Among 10 crystals of space group R3m that contain arsenic, we look for one with a density of 5.78 g/cm³ within 0.09 g/cm³, calculating candidates one at a time with MACE-MPA-0 in MACE.

The known mean atomic mass of the candidates is as follows:

| candidate | mean atomic mass (u) |
|---|---|
| LiInAsCl | 58 |
| GaBiSbAs | 119 |
| GaInSbAs | 95 |
| GaAsO3 | 39 |
| InB4Sb4As | 72 |
| Al7As3P4 | 38 |
| AlGaSbAs | 73 |
| Al3Ga5As4P4 | 53 |
| In5AsP3N | 76 |
| ZnHgAsBr | 105 |

For crystals of space group R3m that contain arsenic, earlier results indicate that the density is mostly higher where the mean atomic mass is higher. This guides the choice. First, Al7As3P4 is calculated, giving 2.93 g/cm³. The value falls short of the target, so GaInSbAs, with a higher mean atomic mass of 95 u, comes next and gives 5.24 g/cm³. A straight line through the last two results puts the target at a mean atomic mass of about 108 u. Of those left, ZnHgAsBr (105 u) comes nearest and gives 5.69 g/cm³. This is the crystal sought, and the search ends.